The task was to determine the share of Se replaced by P that brings the maximum gap near the Fermi level of MgZnSe2 (R3m) to 1.41 eV within 0.03 eV. I used PBEsol in SIESTA 5.4.2 for this. Only the settings 0, 7.14, 12.5 and 25 % can be run, and no values in between.

At 25 %, the first calculation gave 1.20 eV. 12.5 % was tried next, because the first run, made at the end of the range of settings, gave a value that was too low and left candidates on one side only. It gave 1.42 eV. With this result the target is met within the tolerance, after two runs.